VPt (Pmma): vary strain along [001] under uniaxial stress until the mean nearest-neighbour distance is 2.650 Å (tolerance 0.001 Å). Calculated with r2SCAN using VASP 6.6.1. Runs are available only at 0, +1.5, +3 and +4.5 %.

First run at +3 % gives 2.655 Å.

Too high. One run does not show the direction, so a second run at +1.5 %: 2.660 Å.

A line through the last two results gives about +4.5 %. Nearest setting is +4.5 %, result 2.650 Å.

The result is close enough to 2.650 Å. Search ends.